The aim is to find the biaxial strain in the (10-10) plane at which GaIn3O6 (R32) has a density of 6.639 g/cm³, to within 0.009 g/cm³. The runs use PET-OMat-S in UPET 0.3.1. We can only run the calculations at 0, +0.75, +1.5 and +2.25 %.

At 0 %, the first result is 6.811 g/cm³. So far the result is too high. We know that stretching a crystal usually lowers its density, so the next run uses +0.75 %. It gives 6.752 g/cm³. A linear estimate based on the last two runs gives +2.19 %. Next is +2.25 %, the closest available setting, with a result of 6.639 g/cm³. The value lies within the tolerance of the target, so no further runs are needed.

All runs so far are collected in the following table, in chronological order.

\begin{tabular}{lr}
\hline
strain (\%) & density (g/cm³) \\
\hline
0 & 6.811 \\
0.75 & 6.752 \\
2.25 & 6.639 \\
\hline
\end{tabular}